Which pressure gives La2HfPbO6 (R-3) a lattice parameter a of 6.108 Å within 0.003 Å? Runs with PBEsol in the unnamed plane-wave code answer this. Of all settings, only 0, 1.5, 3 and 6 GPa can be used for runs.

At 0 GPa: 6.147 Å.
Current value: too high. Because pressure usually shortens the lattice parameters, the search moves to 1.5 GPa and obtains 6.128 Å.
A straight line through the last two results points to about 3.1 GPa. The nearest setting, 3 GPa, gives 6.110 Å.
The search is complete after three runs, as this result lies within tolerance.